### Screening crystals that contain germanium for a target density

The question was which of 15 crystals that contain germanium had a density of 6.428 g/cm³, within 0.200 g/cm³. The density was calculated for one candidate at a time with mBEEF in VASP 6.6.1. The mean atomic mass was already known for each candidate and is listed below.

```
candidate    structure  mean atomic mass (u)
TiCo2Ge        Heusler                 59.59
TaGe              Cmmm                126.79
SiGe              Pmma                 50.36
GeO2            P3_121                 34.88
TiNi4Ge3         Im-3m                 62.57
Ge3Pb            P-4m2                106.27
Si6Ge5C           P31m                 45.31
SiGeO4             I-4                 27.45
ZnGeO3             R3c                 37.20
GeTe               R3m                100.11
GeSb2Te2Se2       R-3m                104.18
Ga2GeSe          I-42d                 72.76
PdGe              Pnma                 89.53
Li4GeO4           Cmcm                 18.27
AuGe4             Ccce                 97.50
```

For crystals that contain germanium, earlier results indicated that the density was mostly higher where the mean atomic mass was higher. This rule guided the search.

First, TiCo2Ge was taken, giving a density of 8.170 g/cm³. A candidate with a lower mean atomic mass was needed because the result was too high. ZnGeO3, with 37.20 u, gave 6.451 g/cm³. This was the crystal sought, and the search ended after two runs.